## Search over thickness of a film with (110) faces for the target minimum direct gap of AlAs (zinc blende)

Runs with HSE06@PBE in GPAW determine at which thickness of a film with (110) faces the minimum direct gap of AlAs (zinc blende) equals 2.12 eV, within 0.05 eV. The crystal structures come from a prior relaxation with PBE. Our setup supports runs at 6.1, 10.1, 14.2 and 18.2 Å only.

The first run, at 6.1 Å, gives 1.25 eV. Because the first run already sits at an extreme setting and its value is too low, the search can only move in one direction. The next run takes 10.1 Å and yields 1.98 eV. Continuing in the same direction, we run at 14.2 Å, which returns 2.12 eV. This value falls within the tolerance, and the search concludes.